# Search over thickness of a film with (001) faces for a target minimum direct gap in CaSe (rock salt)

We asked at which thickness of a film with (001) faces the minimum direct gap of CaSe (rock salt) reaches 2.06 eV, to within 0.02 eV, and answered this with PBEsol calculations in Quantum ESPRESSO 7.5. Runs could be performed only at 5.9, 8.8, 11.8 and 14.7 Å.

We started at 8.8 Å, which gives 2.11 eV. The result is too high, but with only one point the direction of change is unknown. A second run at 14.7 Å gives 2.00 eV. Now the target is enclosed by the runs at 8.8 Å and 14.7 Å, and the next run is placed between them, at 11.8 Å. It gives 2.05 eV. This value is close enough to the target of 2.06 eV, and no further runs are needed.